Goal: which of 15 crystals that contain germanium has a minimum direct gap of 2.148 eV, within 0.200 eV? Minimum direct gap calculated one candidate at a time, with rSCAN in GPAW. Crystal structures: relaxed with r2SCAN first. The values here were calculated on those.

Mean atomic mass is already known for every candidate. Listed below.

| candidate | structure | mean atomic mass (u) |
|---|---|---|
| SiGe3 | P-4m2 | 61.5 |
| TiSiGeO6 | P2 | 27.2 |
| Si2GeSnO8 | C2 | 31.3 |
| Li2MgGeSe4 | I-42m | 53.3 |
| CsGeBr2Cl | Cm | 80.2 |
| CdGeP2 | I-42d | 61.7 |
| ZrSiGeO6 | P2 | 32.0 |
| ZnCuAgGeS4 | I-4 | 54.7 |
| SiGe7 | Cm | 67.1 |
| GeF3 | Fm-3m | 32.4 |
| CsGeI2Br | Pmmm | 107.8 |
| BaGaGeH | P3m1 | 70.2 |
| Si3Ge3N8 | P-6 | 29.6 |
| Si3GeO8 | Fmm2 | 23.7 |
| Zr2Hf4SiGeO16 | P-4m2 | 52.2 |

For crystals that contain germanium, a higher mean atomic mass mostly goes with a smaller minimum direct gap. That is from earlier results. We use it to pick the next candidate.

1. Run 1 is Si3GeO8. Its minimum direct gap comes out at 5.550 eV.
2. Too high. Next comes SiGe7, whose mean atomic mass is higher at 67.1 u. Its result is 0.209 eV.
3. Linear estimate for mean atomic mass: 51.3 u. Zr2Hf4SiGeO16 is closest among those left, with 52.2 u. Value 4.481 eV.
4. From the last two results, a straight line points to a mean atomic mass of about 60.3 u. Ran SiGe3 (61.5 u): 0.888 eV.
5. Under target, so lower mean atomic mass next. Candidate Li2MgGeSe4, mean atomic mass 53.3 u. Result: 2.138 eV.

That matches the target of 2.148 eV. This is the crystal we looked for.